Search over biaxial strain in the (001) plane for a target minimum direct gap of NaTaO3 (cubic perovskite)

For NaTaO3 (cubic perovskite), the question is which biaxial strain in the (001) plane gives a minimum direct gap of 2.93 eV within 0.01 eV. Each run is an LDA calculation in SIESTA. Calculations are available only at 0, +1, +2 and +3 %.

The search begins at 0 % with a result of 2.97 eV. A value above the target at the end of the range leaves only one direction open. The run with +1 % comes next and gives 2.92 eV. This value is close enough to 2.93 eV, so no further runs are needed. Total: two runs. By interpolation between runs, 2.93 eV corresponds to roughly +0.80 %.